At which biaxial strain in the (110) plane does the mean nearest-neighbour distance of Zn2TeS (P-4m2) reach 2.473 Å, within 0.001 Å? We answer this with a series of PBE calculations in VASP 6.6.1. Because the runs could be performed only at -2.25, -1.5, -0.75 and 0 %, the search for the wanted value is restricted to these settings.

At -0.75 %, the initial run gives 2.467 Å.

The value so far was too low. Because stretching a crystal usually moves its atoms apart, the next run used 0 %, which gave 2.473 Å. This lies within the tolerance, so the search ends here.